Among 9 crystals that contain mercury, which one has a band gap of 0.255 eV (within 0.040 eV)? We compute candidates singly with HISS+SOC in the unnamed plane-wave code. All structures were relaxed with r2SCAN before these calculations. Each candidate comes with a known mean atomic mass, listed below.

| candidate | mean atomic mass (u) |
|---|---|
| Mg2Cd2HgTe5 (R3m) | 111 |
| Hg2Pb2TeSe3 (Fmm2) | 148 |
| HgPbTeSe (Pmm2) | 154 |
| Cu2HgGeTeSeS2 (Cm) | 84 |
| Cu2HgSiTeSeS2 (Cm) | 78 |
| Ag2HgGeSe4 (I-42m) | 101 |
| HgS (P6_3mc) | 116 |
| Hg2Pb2Te3Se (Fmm2) | 160 |
| HgPbTe2 (P-4m2) | 166 |

Earlier results for crystals that contain mercury show that those with a higher mean atomic mass mostly have a smaller band gap. We use this to guide the choice. The search begins with Ag2HgGeSe4 and obtains 0.739 eV. Too high, so we turn to a higher mean atomic mass and pick Hg2Pb2TeSe3 (148 u). The result is 0.685 eV. We need a higher mean atomic mass and take HgPbTe2, with 166 u. It returns 0.240 eV. With this the target 0.255 eV is reached, and this crystal is our answer. The search uses three runs.